We want the biaxial strain in the (001) plane at which Al3GaAs2P2 (Pm) has an electronic permittivity of 9.84, to within 0.02. The runs below use PBE in VASP. Keep in mind that the calculations are available at -1, 0, +1 and +2 % and at no other settings.

At +1 %, the result is 9.69. Since the value is too low and one run says nothing about direction, we add a run at 0 %, which yields 9.58. Drawing a straight line through the last two results, the target falls at about +2.4 %. The nearest setting we can use is +2 %. It gives 9.84. This is acceptably close to the target of 9.84, so the search is complete.

The table below lists all runs described above, in the order in which they were made.

| strain (%) | electronic relative permittivity |
|---|---|
| 1 | 9.69 |
| 0 | 9.58 |
| 2 | 9.84 |